Candidates are 11 crystals of space group P2_1/m. Want density at 6.63 g/cm³, within 0.10 g/cm³. PBEsol in VASP 6.6.1, one at a time.

Mean atomic mass is already known for every candidate. Listed below.

| candidate | mean atomic mass (u) |
|---|---|
| CuBiO2 | 76.1 |
| TiMoSi2 | 50.0 |
| Ti2NiPtSi2 | 67.6 |
| MnRuP2 | 54.5 |
| CdPb3Te2Se2 | 143.4 |
| TiVO4 | 27.1 |
| Si2GeSb4 | 88.0 |
| TiNi | 53.3 |
| Mo2SbS2 | 75.6 |
| HfTi3Si4 | 54.3 |
| TiMo | 71.9 |

Earlier results on crystals of space group P2_1/m: mean atomic mass and density mostly rise together. A higher mean atomic mass usually means a higher density. This guides which candidate to try.

First candidate: Mo2SbS2. Density: 6.80 g/cm³. Too high. Next comes Ti2NiPtSi2, whose mean atomic mass is lower at 67.6 u. Its result is 8.21 g/cm³. Result for Ti2NiPtSi2 went the wrong way. Mean atomic mass alone does not decide it. Continuing. Over target, so lower mean atomic mass next. Candidate TiMoSi2, mean atomic mass 50.0 u. Result: 5.85 g/cm³. Linear estimate for mean atomic mass: 55.8 u. MnRuP2 is closest among those left, with 54.5 u. Value 7.52 g/cm³. Over target, so lower mean atomic mass next. Candidate TiNi, mean atomic mass 53.3 u. Result: 6.68 g/cm³. So this crystal meets the target of 6.63 g/cm³. Search finished after five runs.